For GaBPN (P3m1), the biaxial strain in the (0001) plane is varied until the mean nearest-neighbour distance is within 0.0010 Å of 1.7444 Å. The runs use PBEsol in VASP. Only the following settings can be computed: -3.6, -2.4, -1.2 and 0 %.

The search begins at 0 %, which gives 1.7735 Å. The last result is too high. Given that stretching a crystal usually moves its atoms apart, the search moves to −2.4 %. This setting yields 1.7540 Å.

Fitting a straight line to the last two results puts the target near −3.6 %. The run is made at −3.6 %, the nearest available setting, giving 1.7440 Å. With this result the target of 1.7444 Å is met within the tolerance, after three runs in total.